Finding the strain along the line at right angles to a shortest lattice vector under uniaxial stress at which SnBiSbTe4 (single layer) reaches a target band gap

To find the strain along the line at right angles to a shortest lattice vector under uniaxial stress at which the band gap of SnBiSbTe4 (single layer) is 0.863 eV, within 0.010 eV, I ran a series of calculations with HSE06@PBE in GPAW. Before these calculations, the structures were relaxed with PBE. Runs are possible only at 0, +1, +2 and +3 %, so that is the set of settings to choose from.

At +3 %, the first calculation came out at 0.825 eV. With the first run at the very end of the range and its value too low, there was just one direction left to go. +2 % came next and gave 0.893 eV. The search ended without a match. The target of 0.863 eV lies between the results for the neighbouring settings +2 % and +3 %, but neither comes within the tolerance. +2 % is the closer one, giving 0.893 eV. Interpolating linearly between the two, the target would be reached at about +2.4 %.